Aim: find which of 12 crystals of space group C2/m has a Young's modulus of 41.15 GPa, within 9.00 GPa. The Young's modulus is calculated with SevenNet-l3i5+D3(BJ) in SevenNet 0.13.0, one candidate at a time. The candidates and their mean nearest-neighbour distance, as known from earlier calculations, are as follows.

```
candidate    mean nearest-neighbour distance (Å)
MgGeO3                                      1.87
Sb4Te3Se3                                   2.89
Sc4GeO8                                     1.98
Hg3Bi2S2Cl8                                 2.61
MgCdCl4                                     2.54
Mg4NiO5                                     2.09
Zn3Bi2S2Cl8                                 2.56
Zr2Hf3S10                                   2.54
YSc2In2N5                                   2.27
MgTiO3                                      1.90
Sb2Se5                                      2.67
Cd3Bi2S2Cl8                                 2.62
```

The choice uses a trend seen before in crystals of space group C2/m. Crystals of this kind with a larger mean nearest-neighbour distance mostly have a lower Young's modulus.

1. MgTiO3 is calculated first. The Young's modulus is 170.59 GPa.
2. This is too high. The next choice is YSc2In2N5, whose mean nearest-neighbour distance is larger, at 2.27 Å. It gives 246.08 GPa.
3. The result for YSc2In2N5 moved away from the target. This goes against the rule of thumb. So the mean nearest-neighbour distance is not all that counts. The search goes on. Since the value is too high, I pick Sb4Te3Se3, whose mean nearest-neighbour distance is larger at 2.89 Å. Result: 42.18 GPa.

It meets the target of 41.15 GPa within the tolerance. The search stops after three runs.